Which of the crystals of two elements has the Young's modulus we need

We are looking among 11 crystals of two elements for one with a Young's modulus of 400.2 GPa, to within 20.0 GPa. Each candidate is calculated separately with PBE in CP2K 2026.2. From earlier calculations we already know the volume per atom of every candidate. Here they are:

| candidate | structure | volume per atom (Å³) |
|---|---|---|
| Nb3Si | Pm-3n | 16.69 |
| ScN | P6_3/mmc | 13.52 |
| NbW | CsCl type | 16.92 |
| Pt3Pb | Cu3Au type | 17.85 |
| GeC7 | P-43m | 7.24 |
| TiW2 | I4/mmm | 16.07 |
| TlCl | rock salt | 35.02 |
| ZnPb | CsCl type | 25.04 |
| ScAl2 | cubic Laves | 18.08 |
| CrN | I4/mmm | 8.97 |
| TiMo3 | Pm-3n | 16.14 |

Among crystals of two elements, a larger volume per atom mostly goes with a lower Young's modulus, according to earlier results. This tells us where to look first.

We begin with NbW and obtain 211.0 GPa.

The result is below the target. We move to a smaller volume per atom and pick CrN (8.97 Å³), which gives 394.1 GPa.

That meets the target of 400.2 GPa within the tolerance, and the search stops here.